For Sb2TeSe2 (R-3m), the strain along [0001] under uniaxial stress is varied until the calculated uniaxial stress equals 0.23 GPa within 0.05 GPa. All runs use HSE06+D3 in VASP 6.6.1. Calculations are available only at the settings -2, -1, +1 and +2 %.

The search begins at +2 %, where the result is 0.41 GPa. At this stage the value was too high. It is known that more stretching needs more tensile stress. The search therefore turned to +1 %, and the result was 0.22 GPa. That result is within the tolerance, and the search is complete after two runs. An interpolation between the calculated points places the exact value of 0.23 GPa at roughly +1.05 %.